To find the biaxial strain in the (0001) plane that brings the band gap of W2Mo2SeS7 (P3m1) to 0.704 eV (within 0.010 eV), I ran a series of PBE+D3(BJ) calculations with GPAW 26.7.0. You can't pick an arbitrary value here. Runs are possible only at -2, -1, 0, +1 and +2 %.

I started at 0 %, which gives 0.606 eV. This falls short of the target. To find out which way to move, the next run is at +1 %, and it comes out at 0.409 eV. Wrong direction. Trying the other side, at -2 %, gives 0.701 eV. This is within tolerance. The answer is -2 %, giving 0.701 eV, found after three runs.